## Using the biaxial strain in the (11-20) plane to reach a target minimum direct gap for AlBP2 (R3m)

In this example, the question is at which biaxial strain in the (11-20) plane the minimum direct gap of AlBP2 (R3m) reaches 2.909 eV, within 0.006 eV. To answer it, we run calculations with PBE0@PBE in GPAW. These calculations start from structures that had already been relaxed with PBEsol. For this question, the allowed settings are -1.5, -1, -0.5 and 0 %. A run at any other setting is not possible.

The first calculation, at 0 %, gives 3.029 eV. Because we started at an extreme setting and the result was too high, there is only one direction left to go. Next comes -0.5 %, which gives 2.999 eV. The last step went the right way but not far enough, so we go further, to -1 %. This gives 2.959 eV. A straight line through the last two runs reaches the target at about -1.63 %. The nearest available setting is -1.5 %, which gives 2.909 eV. This result is close enough to the target of 2.909 eV, and the search stops here after four runs.

All of the runs discussed so far are collected in the following table, from first to last.

\begin{tabular}{lr}
\hline
strain (\%) & minimum direct gap (eV) \\
\hline
0 & 3.029 \\
-0.5 & 2.999 \\
-1 & 2.959 \\
-1.5 & 2.909 \\
\hline
\end{tabular}